# Locating the biaxial strain in the (001) plane at which Cu8SeSO2 (F-43m) attains a target band gap

We determine the biaxial strain in the (001) plane at which the band gap of Cu8SeSO2 (F-43m) reaches 1.11 eV to within 0.02 eV, using PBEsol calculations in VASP 6.6.1. The settings considered here are limited to -3, -2, -1 and 0 %.

The first calculation, at 0 %, gives 1.18 eV.

With the extreme setting yielding an excessive value in the first run, the remaining candidates all lie on a single side. The subsequent calculation at −1 % returns 1.11 eV.

The target of 1.11 eV is reached at −1 %, where the value is 1.11 eV. In total, two runs were needed.